Looking for the biaxial strain in the (100) plane that puts the strain normal to the plane of Al4Ni3 (C2/m) at -1.701 % to within 0.400 %, using PBEsol calculations in VASP. The available settings are limited to -2.4, -1.2, +1.2 and +2.4 %, and the answer must be sought among these.

First run at -1.2 %: 1.693 %. With the value too high and knowing that a crystal that is stretched in a plane usually gets thinner across it, we step over to +2.4 %. That run gives -3.980 %. A straight line through the last two runs hits the target at about +1.0 %. The nearest available setting is +1.2 %, which gives -1.965 %. This falls within the tolerance of the target, and the search ends after three runs.

Here are all the runs from above, in the order they were made:

```
strain (%),normal strain (%)
-1.2,1.693
2.4,-3.980
1.2,-1.965
```